Screening crystals that contain strontium by formation energy

The task is to find, among 11 crystals that contain strontium, one with a formation energy of -2.824 eV/atom ± 0.100 eV/atom. Candidates are calculated one by one with PBEsol in VASP.

The candidates and their mean nearest-neighbour distances from earlier calculations are listed in the table.

```
candidate	structure	mean nearest-neighbour distance (Å)
SrHfTi2O6	P4/mmm	2.05
SrGe4	I4/mmm	2.78
SrAl2Te4	I422	2.75
SrPtSb	P-6m2	2.88
Sr3Cd2O5	Immm	2.27
Sr3CdSiGe4	Cm	2.77
BaSrNiAsO6	F-43m	2.07
SrSnO3	P4/mbm	2.16
Sr3V2O8	R-3m	1.88
SrZrO3	cubic perovskite	2.24
BaSrNiAsO6	P4/nmm	2.05
```

Earlier results for crystals that contain strontium show that a larger mean nearest-neighbour distance mostly goes with a higher formation energy. This guides the choice among the candidates. The search starts with Sr3CdSiGe4, whose formation energy is -0.448 eV/atom. Since this exceeds the target, the search moves to a smaller mean nearest-neighbour distance. Sr3V2O8 has 1.88 Å and gives -2.955 eV/atom. This is below the target. A candidate with a larger mean nearest-neighbour distance is needed, and SrHfTi2O6 (2.05 Å) is chosen. It gives -2.846 eV/atom. This is the crystal that was sought. The search ends.